We looked for a crystal with a bulk modulus of 262.2 GPa, give or take 5.0 GPa, among 10 crystals that contain tantalum. Candidates were calculated one by one with PET-OMAD-S in UPET.

The table below lists the formation energy of each candidate, as found in earlier calculations.

```
candidate     structure  formation energy (eV/atom)
Ta2VCN2              Pm                       -0.86
TaNb3C4           P-6m2                       -0.43
Hf2TaC2N           P3m1                       -1.21
TaAsP              P2/c                       -0.63
TaW2MoP4             Cm                       -0.69
Ta2Nb         CdI2 type                       -0.01
ScTaB2           Pmn2_1                       -0.71
Ti4Ta2NbMoC8         Pm                       -0.74
HfTa4C5            C2/m                       -0.78
TaNb3Sb2As2          Cm                       -0.44
```

The choice is guided by earlier results for crystals that contain tantalum, where the bulk modulus is mostly lower when the formation energy is higher. The search begins with TaAsP, at 148.0 GPa. Since that is too low, we pick Hf2TaC2N, whose formation energy is lower at -1.21 eV/atom. Its result is 260.7 GPa. That matches the target of 262.2 GPa, so the search ends here.